At which biaxial strain in the (0001) plane does the density of ZrTiMn2O6 (R3) reach 4.73 g/cm³, within 0.01 g/cm³? I answer this with rigid-ion Morse calculations in LAMMPS 22 Jul 2025. The workflow only runs at a fixed set of settings, so I can choose among 0, +1.2, +2.4 and +3.6 % and no other values.

Starting at 0 %, I get 4.88 g/cm³. At this point the result was too high. It is known that stretching a crystal usually lowers its density, so the next run used +2.4 % and gave 4.73 g/cm³. The search is complete after two runs, as the result falls within the tolerance.